This search goes through 9 crystals that contain silicon to find one whose maximum zone-centre phonon frequency without LO shift is 401.5 cm⁻¹, within 20.0 cm⁻¹. Candidates are run one at a time with LDA in VASP 6.6.1.

The following table gives the mean nearest-neighbour distance for each candidate, as obtained in earlier calculations.

```
candidate         mean nearest-neighbour distance (Å)
SiGe (wurtzite)                                 2.388
CaCdSi2O6 (C2/c)                                1.738
TiSiN2O (Cc)                                    1.702
NiRuSi2 (P2_1)                                  2.354
MgSiO3 (R-3)                                    1.804
FeCoRuSi (F-43m)                                2.452
ScVSi2 (Pmn2_1)                                 2.454
SiGe (Ama2)                                     2.369
Si3C (P-4m2)                                    2.043
```

For crystals that contain silicon, earlier results suggest that the maximum zone-centre phonon frequency without LO shift is mostly lower when the mean nearest-neighbour distance is larger. The choice of candidates follows this trend.

Our first calculation, for NiRuSi2, gives a maximum zone-centre phonon frequency without LO shift of 446.3 cm⁻¹. Since the value is too high, we pick SiGe (wurtzite), whose mean nearest-neighbour distance is larger at 2.388 Å. The calculation gives 408.7 cm⁻¹. That settles it after two runs: this crystal is the one we were looking for.